Task: find the pressure at which the transverse speed of sound of BaClF (P4/nmm) reaches 2.218 km/s, within 0.006 km/s. Calculations use PBEsol in Quantum ESPRESSO 7.5. Results can be obtained only for 0, 1.5, 3 and 6 GPa.

Run 1 at 0 GPa gives 2.088 km/s.

Too low on the first run, which used an end setting. The remaining settings all lie on one side. Next: 3 GPa. Result: 2.172 km/s.

A linear estimate puts the target near 4.6 GPa. The run at 6 GPa, the nearest available, gives 2.218 km/s.

2.218 km/s at 6 GPa is close enough to 2.218 km/s. The search ends after three runs.

For reference, each run is listed below in sequence.

```
pressure (GPa)  transverse speed of sound (km/s)
0                                          2.088
3                                          2.172
6                                          2.218
```